The goal is a volume per atom of 10.86 Å³ for FeCo3 (Pmm2), within 0.02 Å³. We vary the biaxial strain in the (010) plane and calculate with EAM in LAMMPS. Calculations are available only at -3, -2, -1 and 0 %.

We start at 0 %. This gives 11.18 Å³.

The value so far is too high. Since stretching a crystal usually gives it more volume, the next run uses −2 %. It gives 10.87 Å³. This value is close enough to 10.86 Å³. The search is complete after two runs.